### Finding the biaxial strain in the (0001) plane that gives ZnO (wurtzite) a target strain normal to the plane

We look for the biaxial strain in the (0001) plane at which ZnO (wurtzite) has a strain normal to the plane of 1.827 %, within 0.200 %, using PBEsol calculations in SIESTA. Calculations are available only at the following settings: -1.5, -0.75, +0.75 and +1.5 %.

Starting at +0.75 %, the run gives -0.838 %.

The value so far is too low. Since a crystal that is stretched in a plane usually gets thinner across it, the next run moves to -1.5 %, which gives 1.783 %.

With this value inside the tolerance, no further runs are needed.